### Finding a crystal with a chosen electron affinity among films that contain sodium

The question here is which of 11 films that contain sodium has an electron affinity of 0.7 eV, within 0.1 eV. The electron affinity is calculated one candidate at a time with SCAN in VASP 6.6.1. The crystal structures used here had been relaxed beforehand with PBEsol.

The following table lists the band gap of each candidate, taken from earlier calculations.

| candidate | crystal structure | film | band gap (eV) |
|---|---|---|---|
| Na2HCl(11-20) | – | 7 Å, Cl at the surface | 3.9 |
| NaLiSb2Se4(010) | Cm | 8.6 Å | 0.4 |
| NaF(001) | rock salt | 6.9 Å | 6.5 |
| Na2Zn2S3(010) | P2_1/c | 7.1 Å | 2.9 |
| NaBS2(110) | P2_1/c | 8.5 Å | 2.4 |
| RbNaLi2O2(100) | Pmn2_1 | 5.2 Å | 1.7 |
| Na2ZnGeO4(110) | C222_1 | 10.9 Å | 3.2 |
| NaCl(001) | rock salt | 8.4 Å | 5.9 |
| NaSbTeSe(11-20) | R3m | 4.2 Å | 1.8 |
| Na4H2ICl(11-20) | – | 7 Å, I at the surface | 3.9 |
| Na2SO4(001) | Fddd | 15.4 Å | 5.6 |

In earlier results for films that contain sodium, crystals with a larger band gap were mostly found to have a smaller electron affinity. This is taken into account when selecting the next candidate. Starting with Na2HCl(11-20), we obtain an electron affinity of 1.1 eV. The result lies above the target. We therefore move to a larger band gap and calculate Na2SO4(001) (5.6 eV), which yields 1.8 eV. This does not follow the rule of thumb: Na2SO4(001) takes the result away from the target. Other factors besides the band gap play a part, and the search goes on. Since the value is too high, the next candidate is NaF(001), with a larger band gap of 6.5 eV. Its result is 0.7 eV. It matches the target of 0.7 eV within the tolerance, and the search stops after three runs.